At what biaxial strain in the (0001) plane does the mean nearest-neighbour distance of Bi8Te9 (R-3m) reach 3.122 Å, within 0.001 Å? We answer this with PBE+D3(BJ) calculations in VASP. Runs are limited to 0, +0.75, +1.5 and +2.25 %, and no intermediate settings are available.

A first calculation is made at 0 % and gives 3.102 Å. Physically, stretching a crystal usually moves its atoms apart. As the value so far is too low, the next run was made with +0.75 %, which yields 3.109 Å. The last two results define a straight line that meets the target at about +2.14 %. At +2.25 %, the nearest setting available, the value is 3.122 Å. This agrees with the target of 3.122 Å within the tolerance, and the search ends after three runs.